Task: find which of 8 crystals that contain ruthenium has a net spin moment per atom of 0.36 μB, within 0.04 μB. Net spin moment per atom calculated one candidate at a time with PBE+U in VASP. Earlier calculations give the following volume per atom for the candidates.

```
candidate,structure,volume per atom (Å³)
SrMn2Ru2O9,Cmcm,13.90
Eu2Ga10RuOs2,P4/mbm,17.86
Ba3CoRuO6,C2/c,15.76
SrV2Ru2O9,Cmc2_1,12.45
Eu2Ru5Ge9,I4/mmm,17.08
Cr2RuO6,P4_2/mnm,10.53
KFeRuF6,Imma,16.30
GdRuGe,Pnma,19.34
```

Guide for the search: in earlier results for crystals that contain ruthenium, net spin moment per atom mostly rises with volume per atom, a larger volume per atom going with a larger net spin moment per atom. First candidate: GdRuGe. Net spin moment per atom: 2.42 μB. Too high, so the search moves to a smaller volume per atom. SrV2Ru2O9, with 12.45 Å³, gives 0.03 μB. A line through the last two points gives volume per atom near 13.40 Å³. SrMn2Ru2O9, at 13.90 Å³, is nearest. Result 0.36 μB. Accepted as the crystal looked for. Total: three runs.